Here is how I searched the 16 crystals of space group Pm for one with a maximum zone-centre phonon frequency without LO shift of 665 cm⁻¹, to within 20 cm⁻¹. Each maximum zone-centre phonon frequency without LO shift was calculated separately with SevenNet-0 in SevenNet 0.13.0. For each candidate, the mean nearest-neighbour distance is known from earlier calculations. Here they are:

\begin{tabular}{lr}
\hline
candidate & mean nearest-neighbour distance (Å) \\
\hline
Co10NiPd5 & 2.482 \\
Cd4Te2SeS & 2.678 \\
PdIrSiGe & 2.444 \\
Pd3IrSi3Ge & 2.456 \\
NiPdPt2Si4 & 2.407 \\
Ni2AuPtSi4 & 2.392 \\
GaIn2BAs4 & 2.336 \\
La2LuYO6 & 2.258 \\
TiV2WO8 & 1.920 \\
Ni2PdPtGe4 & 2.416 \\
Ag2PdSn & 2.839 \\
Si4GeSnN8 & 1.772 \\
HfTiNb2O8 & 2.016 \\
Al6Sb2AsP3 & 2.430 \\
HfTi2WO8 & 2.004 \\
Co3PtSiGe & 2.348 \\
\hline
\end{tabular}

The choice was guided by earlier results for crystals of space group Pm, where those with a larger mean nearest-neighbour distance mostly have a lower maximum zone-centre phonon frequency without LO shift.

For Ni2PdPtGe4, the first one I calculated, the result was 242 cm⁻¹. That is too low, so next I took a crystal with a smaller mean nearest-neighbour distance: TiV2WO8, whose mean nearest-neighbour distance is 1.920 Å. It gave 708 cm⁻¹. The last two results, joined by a straight line, point to a mean nearest-neighbour distance of about 1.966 Å. Among the remaining crystals HfTi2WO8 is closest, with 2.004 Å, and it gave 689 cm⁻¹. A linear estimate from the last two results gives a mean nearest-neighbour distance of roughly 2.110 Å, so I took HfTiNb2O8, the nearest of those left at 2.016 Å, and got 656 cm⁻¹. This is therefore the crystal the search was meant to find, reached after four runs.